**Adjusting the biaxial strain in the (001) plane to obtain a target strain normal to the plane for C (diamond)**

The question addressed here was at which biaxial strain in the (001) plane the strain normal to the plane of C (diamond) would equal 0.5 % to within 0.1 %. It was answered with PBE calculations in CP2K. The grid of settings comprised -2, -1, +1 and +2 % only.

The initial setting was -1 %, giving 0.2 %.

Because a crystal that is stretched in a plane usually gets thinner across it, and the result up to that point was too low, -2 % was chosen next. It gave 0.5 %. With this result inside the tolerance, the search ended.